The question is which of 10 crystals of space group Imm2 has a maximum zone-centre phonon frequency without LO shift of 1169.1 cm⁻¹, within 8.0 cm⁻¹. The maximum zone-centre phonon frequency without LO shift is calculated with PET-OMat-S+D3(BJ) in UPET 0.3.1, one candidate after the other.

For all candidates, the mean atomic mass is known in advance:

```
candidate,mean atomic mass (u)
AgSi2P3,42.83
CuSi2P3,35.44
AuSi2P3,57.68
WMo3S8,60.68
Zn2BeSe2S,54.96
TaNbP2,83.95
CsRbIn2BrCl5,70.52
AlGa4In2Sb7,99.13
GaB3P2N2,24.01
AlGa4In2P7,53.74
```

Among crystals of space group Imm2, a higher mean atomic mass mostly goes with a lower maximum zone-centre phonon frequency without LO shift. Earlier results show this, and the search uses it.

The first candidate is AlGa4In2Sb7. Its maximum zone-centre phonon frequency without LO shift comes out as 325.4 cm⁻¹. The result is below the target. Next is GaB3P2N2, whose mean atomic mass is lower, at 24.01 u. It gives 1166.2 cm⁻¹. This crystal meets the target of 1169.1 cm⁻¹. The search ends here.